At what thickness of a film with (110) faces does the mean nearest-neighbour distance of SrTe (rock salt) come to 3.2594 Å, within 0.0060 Å? The runs below, done with PBEsol in GPAW 26.7.0, answer this. I should say that runs are possible at 4.7, 9.4, 14 and 18.7 Å and at nothing in between.

Starting at 9.4 Å, the result was 3.2081 Å. That is too low, and from one run alone it isn't clear which way to go, so the second run was at 14 Å. It gave 3.2387 Å. The direction was right, but the step was too small. The next run, at 18.7 Å, gave 3.2555 Å. This result is close enough to 3.2594 Å, so no further runs are needed. The search took three runs in total.